The task is to pick, from 13 crystals of three elements, the one whose entropy at 298 K is 28.1 J/(K·mol of atoms) within 0.7 J/(K·mol of atoms). We work through the candidates one by one, using PBEsol in VASP 6.6.1. From earlier calculations, we already know the volume per atom of each candidate. They are listed here.

| candidate | structure | volume per atom (Å³) |
|---|---|---|
| Ca3BiN | Pm-3m | 22.8 |
| ZrNiGe | half-Heusler | 16.4 |
| ZrNb2B6 | R-3m | 9.4 |
| Li2MgPb | Heusler | 19.0 |
| TaSiBi | P4/nmm | 19.2 |
| ZrSnS4 | I-4 | 27.9 |
| Ta4AsP3 | C2 | 15.9 |
| SiGe2Pb | P-4m2 | 25.8 |
| La2BiSb | P4/mmm | 34.4 |
| CdHg3S4 | P-43m | 25.4 |
| Al3As2N | I-4m2 | 17.7 |
| LuPtSb | half-Heusler | 22.4 |
| Ca5Se4S | Immm | 24.8 |

When we look at earlier results for crystals of three elements, a larger volume per atom tends to go with a higher entropy at 298 K. That gives us a sensible way to choose.

To begin, we take Ca5Se4S, which gives 33.8 J/(K·mol of atoms).

The result is above the target. Following the rule of thumb, we move to a smaller volume per atom and choose TaSiBi (19.2 Å³), which gives 33.0 J/(K·mol of atoms).

To bring the value down toward the target, we try Ta4AsP3, with a smaller volume per atom of 15.9 Å³. The result is 25.8 J/(K·mol of atoms).

If the volume per atom and the result were linked by a straight line, the target would sit at about 17.0 Å³. We choose ZrNiGe, whose volume per atom of 16.4 Å³ is closest, and get 28.4 J/(K·mol of atoms).

This lies within the tolerance, so the search ends with this crystal.